The task is to find a thickness of a film with (10-10) faces for TiSiC2 (P6_3mc). At that thickness of a film with (10-10) faces, the mean nearest-neighbour distance should be 1.8948 Å, within 0.0007 Å. Calculations with PBE in Quantum ESPRESSO answer this. The settings at which a calculation may be performed are restricted to 5.6, 8.4, 11.2 and 14 Å.

The first result is 1.9100 Å. It comes from the run at 14 Å. The first value was too high. It came from a setting at the end of the range. Every other setting lies on the same side. We try 8.4 Å and get 1.9053 Å. The value moved toward the target. It did not reach it. A run at 5.6 Å, further in the same direction, gives 1.8950 Å. The target is 1.8948 Å, and this is within the tolerance. We stop here.